We look for the biaxial strain in the (010) plane that gives Sc3InO6 (Cm) a density of 4.479 g/cm³, within 0.020 g/cm³. Each run is a PBEsol calculation in SIESTA. Runs were possible at a fixed set of settings only. These were 0, +1.2, +2.4 and +3.6 %.

At 0 %, the calculation gives 4.672 g/cm³.

The search tries +2.4 % next and gets 4.516 g/cm³. The reason for this choice is simple. The value was too high, and stretching a crystal usually lowers its density.

That step went the right way but not far enough. So we go on to +3.6 %. It gives 4.438 g/cm³.

So the search stops here. The results for +2.4 % and +3.6 %, which are neighbours, enclose 4.479 g/cm³. Still, neither is within the tolerance. The closer result belongs to +2.4 %: 4.516 g/cm³. A straight line between the two would meet the target at about +3.0 %.

The table below lists every run described above, in the order they were made.

| strain (%) | density (g/cm³) |
|---|---|
| 0 | 4.672 |
| 2.4 | 4.516 |
| 3.6 | 4.438 |